Search for the share of Zn replaced by Hg at which ZnTe (zinc blende) reaches a target isotopically pure lattice thermal conductivity at 300 K

This section describes a search for the share of Zn replaced by Hg that brings the isotopically pure lattice thermal conductivity at 300 K of ZnTe (zinc blende) to 0.59 W/(m K), with a tolerance of 0.40 W/(m K). All runs use PET-OMAD-S in UPET 0.3.1. Calculations can be performed only at 0, 25, 50 and 75 %.

A first calculation at 25 % yields 2.74 W/(m K).

This value is above the target. Since the direction of the required change cannot be inferred from a single run, a second run is made at 0 %, which gives 28.66 W/(m K).

Moving in the opposite direction, a run at 50 % is made, giving 1.60 W/(m K).

To continue the change that moved the value toward the target, the next run is placed at 75 %. The result is 0.72 W/(m K).

This is within the tolerance around the target of 0.59 W/(m K), and the search is ended after four runs.

The table below lists each run described above, in the order of execution.

\begin{tabular}{lr}
\hline
share replaced (\%) & lattice thermal conductivity at 300 K, single isotopes (W/(m K)) \\
\hline
25 & 2.74 \\
0 & 28.66 \\
50 & 1.60 \\
75 & 0.72 \\
\hline
\end{tabular}